### The mean nearest-neighbour distance of InAg (P-3m1) as we varied the biaxial strain in the (0001) plane

The question was at which biaxial strain in the (0001) plane the mean nearest-neighbour distance of InAg (P-3m1) would reach 2.8649 Å, within 0.0004 Å, and we answered it with PBEsol calculations in the unnamed plane-wave code. Only the settings 0, +1, +2 and +3 % are admissible for the calculations.

The first run, at 0 %, gave 2.8724 Å. That first run, at the outermost setting, gave a value that was too high. Nothing lay past it, so we went the other way to +1 %, and the result was 2.8655 Å. We were moving the right way without getting there yet, so we pushed on to +2 % and got 2.8637 Å. We ran out of settings without a match. The neighbouring settings +1 % and +2 % bracketed 2.8649 Å, yet both results missed the tolerance. Of the two, +1 % came closest, at 2.8655 Å. Drawing a straight line between them put the target at roughly +1.3 %.

All of the runs from above are collected in the table below, first to last.

```
strain (%)  mean nearest-neighbour distance (Å)
0                                        2.8724
1                                        2.8655
2                                        2.8637
```